At what pressure is the volume per atom of Ni2CuSn (Amm2) equal to 13.06 Å³, within 0.02 Å³? We answer with PBE runs in the unnamed code. The available settings are limited to 0, 1.5, 3, 4.5 and 6 GPa.

Run 1, at 0 GPa, gives 13.45 Å³. With the value too high and given that pressure lowers the volume per atom, the search moves to 3 GPa. Result: 13.19 Å³. Drawing a straight line through the last two points puts the target near 4.5 GPa. We run the nearest setting, 4.5 GPa, and get 13.07 Å³. This matches 13.06 Å³ within the tolerance, which ends the search.